Matching a required Debye temperature within crystals that contain cadmium

This memo records a search among 12 crystals that contain cadmium for a Debye temperature of 274.8 K within 10.0 K, calculating one candidate at a time with MACE-MPA-0 in MACE.

The table below gives the mean atomic mass of every candidate, which is known beforehand.

| candidate | structure | mean atomic mass (u) |
|---|---|---|
| Sc2CdO4 | spinel | 38.05 |
| BeCdSeS | P3m1 | 58.11 |
| CdNiO2 | R-3m | 50.78 |
| MgZn3Cd4O8 | P1 | 49.88 |
| CdGe2SnO7 | C2 | 44.40 |
| CdPbS2 | P4/mmm | 95.93 |
| Mg2ZnCdO4 | Pm | 36.30 |
| ZnCdSn2O6 | Cm | 51.12 |
| MnCd2SiO6 | Fm-3m | 40.38 |
| Mg2ZnCdSeS3 | Amm2 | 50.19 |
| ZnCdHg2S4 | P-42m | 88.40 |
| Zn4Cd2Te3S3 | Cm | 80.44 |

Guide for crystals that contain cadmium: a higher mean atomic mass mostly means a lower Debye temperature, according to earlier results. Mg2ZnCdO4 is calculated first. Its Debye temperature is 379.4 K. To bring the value down, a crystal with a higher mean atomic mass is taken: ZnCdSn2O6, at 51.12 u. Its result is 408.2 K. Contrary to expectation, the result for ZnCdSn2O6 moved away from the target. This shows that the mean atomic mass does not account for everything. The search continues from here. Since the value exceeds the target, Zn4Cd2Te3S3 is chosen next for its higher mean atomic mass of 80.44 u. Result: 217.0 K. The result is below the target, so the next candidate has a lower mean atomic mass: BeCdSeS, at 58.11 u. It gives 270.7 K. Result accepted: BeCdSeS, with 270.7 K. This meets the target of 274.8 K after four runs.